The shear modulus across crystals of space group P2_1/c: a search for a set value

This search looks for a crystal with a shear modulus of 92.04 GPa, within 2.00 GPa, among 11 crystals of space group P2_1/c. Each candidate is calculated separately with SevenNet-l3i5 as implemented in SevenNet.

The formation energy of each candidate is known from earlier calculations and is listed below.

| candidate | formation energy (eV/atom) |
|---|---|
| CoAgBi4 | 0.097 |
| CoAuSe4 | -0.114 |
| YScAl2O6 | -3.087 |
| CoAgP4 | -0.152 |
| CdCoSb4 | -0.069 |
| Ba2As2O5 | -2.058 |
| LaYAl2O6 | -3.102 |
| BaSnO2 | -1.997 |
| NiPtAs4 | -0.395 |
| ScTaO4 | -3.170 |
| YNbO4 | -2.998 |

For crystals of space group P2_1/c, earlier results indicate that the shear modulus is mostly lower where the formation energy is higher. This trend is used to select the next candidate.

The first candidate is CdCoSb4, with a calculated shear modulus of 15.41 GPa. The result is too low. The next candidate therefore has a lower formation energy: ScTaO4, at -3.170 eV/atom, which gives 92.29 GPa. With this result the target of 92.04 GPa is met within the tolerance, and the search among the crystals ends here.